The task is to find, among 14 crystals that contain aluminium, a crystal with a formation energy of −0.95 eV/atom, give or take 0.10 eV/atom. Calculations with MACE-MPA-0, carried out in MACE 0.3.16, are made for one candidate after another. Before the search begins, it helps to recall the volume per atom of each candidate, which earlier calculations have already provided. These values are given in the following table.

```json
[
  {"candidate": "Al2PtIr", "structure": "Heusler", "volume per atom (Å³)": 14.1},
  {"candidate": "Al3Pd2", "structure": "P-3m1", "volume per atom (Å³)": 16.2},
  {"candidate": "MgNbAl2O6", "structure": "R32", "volume per atom (Å³)": 9.6},
  {"candidate": "NbAl6Mo2", "structure": "C222", "volume per atom (Å³)": 15.8},
  {"candidate": "Al7As3P4", "structure": "R3m", "volume per atom (Å³)": 21.8},
  {"candidate": "Al2CuIr", "structure": "Heusler", "volume per atom (Å³)": 13.4},
  {"candidate": "La2AlRuSe6", "structure": "P4/mmm", "volume per atom (Å³)": 23.8},
  {"candidate": "La2ScAlO6", "structure": "C2/m", "volume per atom (Å³)": 12.3},
  {"candidate": "Al6Sb5As", "structure": "Cm", "volume per atom (Å³)": 28.7},
  {"candidate": "Al3Ga3As4P2", "structure": "P-4m2", "volume per atom (Å³)": 22.6},
  {"candidate": "AlGa2In3Sb6", "structure": "P31m", "volume per atom (Å³)": 32.9},
  {"candidate": "AlFe3", "structure": "Fm-3m", "volume per atom (Å³)": 12.1},
  {"candidate": "ScAl3O6", "structure": "R3", "volume per atom (Å³)": 9.4},
  {"candidate": "Al6Ni5Cu", "structure": "Cmmm", "volume per atom (Å³)": 12.1}
]
```

Earlier results for crystals that contain aluminium show that those with a larger volume per atom mostly have a higher formation energy as well. This trend guides the choice of which candidate to try next. We start with AlGa2In3Sb6, for which the calculation gives −0.13 eV/atom. Because the last value is too high, the next candidate should have a smaller volume per atom. Al6Sb5As, at 28.7 Å³, is chosen and yields −0.20 eV/atom. Being above the target, the result points toward a smaller volume per atom, so we calculate La2AlRuSe6 (23.8 Å³) and find −0.90 eV/atom. This crystal is therefore the one the search was looking for.